# Reaching a wanted electron affinity in WMoSe4 (single layer) by adjusting the strain along a shortest lattice vector under uniaxial stress

We now ask at which strain along a shortest lattice vector under uniaxial stress the electron affinity of WMoSe4 (single layer) reaches 3.764 eV, to within 0.005 eV, and we answer this with calculations using PBEsol in VASP. The only settings at which we can run the calculation are 0, +0.8, +1.6 and +2.4 %.

The first run, at 0 %, gives 3.697 eV. The first run was made at one end of the range of settings, and its value came out too low. Only settings on one side of it are left to try, so we turn next to +0.8 %, which gives 3.726 eV. By a linear estimate from the last two runs, the target should lie at about +1.85 %. The run at +1.6 %, the nearest setting available, gives 3.764 eV. Since this is within the tolerance of the target, the search ends at this point.

To summarise the procedure, the table lists every run described so far, in the sequence in which it was performed.

```
strain (%)  electron affinity (eV)
0                            3.697
0.8                          3.726
1.6                          3.764
```